**Tuning the density of TaMo2 (Fmmm) by biaxial strain in the (001) plane**

The question is at which biaxial strain in the (001) plane the density of TaMo2 (Fmmm) equals 12.64 g/cm³, to within 0.02 g/cm³. It is answered by PBE calculations carried out in CP2K. Runs are available only at the following settings: -0.75, 0, +0.75 and +1.5 %.

Starting at 0 %, the result is 12.55 g/cm³. Because stretching a crystal usually lowers its density, and the value obtained so far is too low, the search moves to -0.75 %. This run gives 12.65 g/cm³. The search is terminated: the tolerance is satisfied after two runs.